**Finding the pressure that gives InCuAgSn (Pm) the wanted mean nearest-neighbour distance**

The question here is at which pressure the mean nearest-neighbour distance of InCuAgSn (Pm) reaches 2.7046 Å, within 0.0006 Å. I answer it with calculations using PET-OMat-S in UPET. The calculations can be set up at 0, 0.5, 1 and 2 GPa, and at no other settings.

First run: at 0 GPa, the value is 2.7097 Å. So far the result is too high. It is known that pressure usually brings the atoms closer together. That points to 1 GPa as the next setting, and it gives 2.7046 Å. The target of 2.7046 Å is now met within the tolerance, so the search ends after two runs.